# Selecting from crystals that contain platinum a crystal with a chosen density of states near the Fermi level

Which of 12 crystals that contain platinum reaches a density of states near the Fermi level of 0.45 states/eV per atom, within 0.03 states/eV per atom, is settled by calculation. With PBE in CP2K, the candidates are treated one at a time. The table below lists the mean nearest-neighbour distance of each candidate, as known from earlier calculations.

| candidate | mean nearest-neighbour distance (Å) |
|---|---|
| LaPt2Si (R-3m) | 2.6899 |
| Ni3PtSi4 (R3) | 2.3878 |
| AlPt (CsCl type) | 2.6746 |
| NiPtSi4 (R-3m) | 2.3890 |
| Pt2Si (antifluorite) | 2.4854 |
| ZrHfAlPt (F-43m) | 2.8736 |
| GaPt (P2_13) | 2.6227 |
| PtRu5 (P-6m2) | 2.6450 |
| Al4NiCu2Pt (Pmmm) | 2.5742 |
| CoNi2PtSi4 (Pm) | 2.3064 |
| AlPt3 (Cu3Au type) | 2.7693 |
| ZrPt (CsCl type) | 2.9120 |

Within crystals that contain platinum, earlier results show a larger mean nearest-neighbour distance mostly paired with a higher density of states near the Fermi level, and this is what guides the choice here.

For Al4NiCu2Pt, the first candidate, the calculation gives a density of states near the Fermi level of 0.26 states/eV per atom. The result lies below the target. We therefore turn to a crystal with a larger mean nearest-neighbour distance, namely AlPt (2.6746 Å), and obtain 0.34 states/eV per atom. A straight line through the last two points meets the target at a mean nearest-neighbour distance of about 2.8126 Å. The nearest candidate left, AlPt3 with 2.7693 Å, gives 0.69 states/eV per atom. A straight line through the last two results puts the target at a mean nearest-neighbour distance of about 2.7044 Å. Of the remaining candidates, LaPt2Si comes nearest, at 2.6899 Å, and it gives 0.46 states/eV per atom. With this, the crystal that matches the target of 0.45 states/eV per atom has been found.